Calculations with PBE in VASP 6.6.1 are used to find out at which biaxial strain in the (001) plane the mean nearest-neighbour distance of LuAl2 (cubic Laves) equals 2.9033 Å, within 0.0010 Å. Only the following settings are available for runs: -0.75, 0, +0.75 and +1.5 %.

The first run, at 0 %, gives 2.9009 Å. Because stretching a crystal usually moves its atoms apart, a result that is too low points toward +1.5 %. Running at +1.5 %, we obtain 2.9066 Å.

From a straight line through the last two points we estimate +0.63 %. The closest setting available is +0.75 %, giving 2.9036 Å. This result is close enough to the target of 2.9033 Å, and we stop here after three runs.